We set out to find which share of P replaced by Te gives AlP (wurtzite) a distance to the site's neighbours of 2.655 Å, within 0.002 Å, by calculating with GFN1-xTB in tblite. Any answer has to come from a short list, since runs are available at 0, 4.17, 6.25 and 12.5 % and nowhere in between.

The opening run is made at 6.25 % and returns 2.660 Å.

So far the value is too high, and with a single run there is no telling which direction helps. At 12.5 %, the second run gives 2.673 Å.

A straight line through the last two runs reaches the target at about 3.8 %. The nearest available setting is 4.17 %, which gives 2.654 Å.

The result is within the tolerance, so the search finishes after three runs.